The aim is to find the pressure that gives Co3RuSi8 (R-3m) a lattice parameter a of 3.717 Å, to within 0.003 Å. Runs with PBEsol in VASP settle the question. Runs are available only at the following settings: 0, 2, 4, 6 and 8 GPa.

The first calculation is done at 0 GPa and comes out at 3.757 Å. So far the result is too high. It is known that pressure usually shortens the lattice parameters, which points the search toward 4 GPa. That run gives 3.730 Å. From a straight line through the two latest results, the target should be reached at roughly 5.9 GPa. At 6 GPa, the nearest setting available, the result is 3.719 Å. The result lies within the tolerance, and the search is finished.